Which number of layers brings the ionisation energy of SbBr3 (R-3) to 6.91 eV, give or take 0.01 eV? The calculations below, done with r2SCAN+D4 in VASP 6.6.1, settle it. Before these runs, all structures were relaxed with r2SCAN+D3(BJ). Runs were only possible at 1, 2, 3 and 4 layers, so the answer is limited to those points.

Starting at 1 layer, the result is 7.14 eV. With the first run at the end of the range already too high, the search could only move one way. Running 3 layers gave 6.91 eV. That is within tolerance of the target, so the search stops here.